Reaching a target density in MgCdHgSe3 (P3m1) by varying the biaxial strain in the (11-20) plane

We want the biaxial strain in the (11-20) plane at which MgCdHgSe3 (P3m1) has a density of 5.759 g/cm³. A deviation of up to 0.009 g/cm³ is acceptable. The calculations use PBEsol in GPAW 26.7.0. Only the settings -1.6, -0.8, 0, +0.8 and +1.6 % are open to us.

At -0.8 %, the first run yields 5.779 g/cm³. So far the value is too high. We know that stretching a crystal usually lowers its density. The search therefore moves to 0 %. The result is 5.735 g/cm³. The search ends without a match. Settings -0.8 % and 0 % sit next to each other. Their results enclose 5.759 g/cm³. Neither is close enough. The best run is -0.8 %, giving 5.779 g/cm³. A linear estimate places the target at about -0.44 %.